## Finding the biaxial strain in the (010) plane that gives Mg5ZnO6 (C2/m) a wanted in-plane stress

Here we search for the biaxial strain in the (010) plane that gives Mg5ZnO6 (C2/m) an in-plane stress of −2.433 GPa, within 0.500 GPa, using SevenNet-l3i5 in SevenNet. Keep in mind that runs can be done at -1.5, -0.75, +0.75 and +1.5 % and nowhere in between.

The search begins at +0.75 %, which gives 2.322 GPa. The current value is too high. Since more stretching needs more tensile stress, we choose −1.5 %, and the result is −4.859 GPa. From the last two runs, a linear estimate puts the target at about −0.74 %. At −0.75 %, the nearest available setting, the result is −2.368 GPa. This is within the tolerance, so the search stops here.